## Finding a wanted bulk modulus among crystals that contain sulfur

Which of 13 crystals that contain sulfur has a bulk modulus of 59.80 GPa, within 2.00 GPa? To answer this, the bulk modulus is computed with PET-MAD-S 1.6, using UPET, for one candidate at a time.

Earlier calculations give the mean nearest-neighbour distance of each candidate, as listed in the following table.

```
candidate             mean nearest-neighbour distance (Å)
TiZnTl2S4 (C2/m)                                    2.586
TiRe3Te4S4 (R3m)                                    2.483
HgSnTeS (P4/mmm)                                    2.848
Na2In2S3 (C2/m)                                     2.651
LuAlGa2S6 (R3)                                      2.414
Ge8Sn4Te8Se3S (P3m1)                                2.802
ZnCd4S5 (Imm2)                                      2.459
Mg2Cu4Se3S3 (P3m1)                                  2.331
Sn2Pb2TeSeS2 (Pm)                                   2.815
Mg2TeS (P3m1)                                       2.559
Mg5Cd3S8 (P222)                                     2.468
MgCdSeS (Pmm2)                                      2.514
Mg4TeSe2S (P3m1)                                    2.559
```

Earlier results for crystals that contain sulfur indicate that the mean nearest-neighbour distance and the bulk modulus mostly move in opposite directions. Candidates with a larger mean nearest-neighbour distance are therefore expected to have a lower bulk modulus.

The search begins with Sn2Pb2TeSeS2, and the calculation gives 21.75 GPa. The result lies below the target, so the search turns to Mg5Cd3S8, whose mean nearest-neighbour distance of 2.468 Å is smaller. Its calculated value is 59.62 GPa. This crystal meets the target of 59.80 GPa within the tolerance, and the search ends after two runs.